I looked for the pressure at which CaSiO3 (cubic perovskite) has a mean nearest-neighbour distance of 1.9277 Å, allowing 0.0020 Å either way, and used PBEsol in ABINIT for every run. The available settings are 0, 3, 6 and 9 GPa. No runs are possible between or beyond these values.

The search began at 3 GPa, with a result of 1.9229 Å. At this point the result was too low. It is known that pressure usually brings the atoms closer together, and that told me which side to search on. The next setting was 0 GPa, with a result of 1.9310 Å. This search ended without a match. 0 GPa and 3 GPa are next to each other among the available settings, and their results enclose 1.9277 Å, yet both fall outside the tolerance. I record 0 GPa as the closest, with 1.9310 Å. Interpolating linearly between them puts the target at about 1.2 GPa.